For GeSnO4 (Cmmm), the share of Ge replaced by Si was sought at which the density equalled 6.34 g/cm³ to within 0.03 g/cm³. All runs used MACE-MPA-0 in MACE 0.3.16. Runs were possible only at 0, 25, 50, 75 and 100 %.

The first run, at 50 %, gave 6.06 g/cm³. The result fell short of the target, and a single run did not show which way to go. A second run at 0 % gave 6.35 g/cm³. The result met the target of 6.34 g/cm³ within the tolerance, so no further runs were made. By interpolating between the runs, 6.34 g/cm³ itself corresponded to roughly 1.7 %.